We want the shear strain between [100] and [001] at which the mean nearest-neighbour distance of ZrCo2Si2 (I4/mmm) reaches 2.3370 Å, within 0.0006 Å, and we find it with PET-OMAD-S calculations in UPET 0.3.1. Here the calculations cover 0, +0.75, +1.5 and +2.25 % and no other settings.

Our first try is at 0 %, and it comes out at 2.3497 Å. Starting at an end of the range, we get a value that is too high. That leaves one direction to search in. +0.75 % comes next and gives 2.3453 Å. The linear estimate from the last two runs puts the target at about +2.16 %. So we go to +2.25 %, the nearest setting we have, which gives 2.3373 Å. Close enough: the result sits within the tolerance, so the search ends here.